**Matching a wanted band gap within crystals of four elements**

The aim is to find, among 10 crystals of four elements, one whose band gap comes to 1.750 eV, within 0.060 eV. I ran AM05 in SIESTA 5.4.2 for one candidate at a time. Before these calculations, the crystal structures were relaxed with HSE06. The mean atomic mass of each candidate was already known. I list it below.

```
candidate	mean atomic mass (u)
AlGaCu2Te4 (Pc)	91.8
Ba2BiSbO6 (R-3)	70.1
InCd2AgSe4 (I-42m)	95.4
GaCdCuS3 (Cc)	57.0
Lu2VBiO8 (I-4)	61.5
MgIn2SnAs4 (P1)	84.0
La2MnCdO6 (R3)	54.1
La2MgSiO6 (R-3)	42.6
LaZnPO (P4/nmm)	62.8
GaCd2AgSe4 (I-42m)	89.8
```

The choice of candidates follows earlier results for crystals of four elements: there, those whose mean atomic mass is higher mostly have a band gap that is smaller.

The search began with MgIn2SnAs4, which gave a band gap of 0.000 eV.

The result was below the target, so the next run was GaCdCuS3, with its lower mean atomic mass of 57.0 u. It gave 0.514 eV.

Too low. I picked La2MgSiO6 next, with a lower mean atomic mass of 42.6 u, and obtained 3.987 eV.

A linear estimate from the last two results points to a mean atomic mass of about 51.9 u. Among those left, La2MnCdO6 with 54.1 u comes closest, and its result was 1.668 eV.

After four runs, I stopped the search without a match. Judging from the results so far and the rule that guided the search, the wanted crystal should have a mean atomic mass between 42.6 u and 54.1 u, but none of the untried candidates lies in that range. The closest result was that of La2MnCdO6, at 1.668 eV.